The pressure is adjusted until the band gap of Al3BN4 (Pm) lies within 0.010 eV of 5.681 eV. Each run uses HSE06@PBE as implemented in GPAW 26.7.0. The structures were not relaxed at the level used here. They were relaxed beforehand with PBE. Each calculation must use one of the settings 0, 2, 4, 6 and 8 GPa. Settings outside this list are not available.

A first calculation is made at 0 GPa. It yields 5.525 eV. The first run was made at an extreme setting. Its result was too low. This left only the settings on one side as candidates. The next choice was 2 GPa, which gave 5.605 eV. A linear estimate from the last two results points to about 3.9 GPa. The run at 4 GPa, the closest available setting, gives 5.682 eV. The result meets the target of 5.681 eV within the tolerance. No further run is needed, and the search ends after three runs.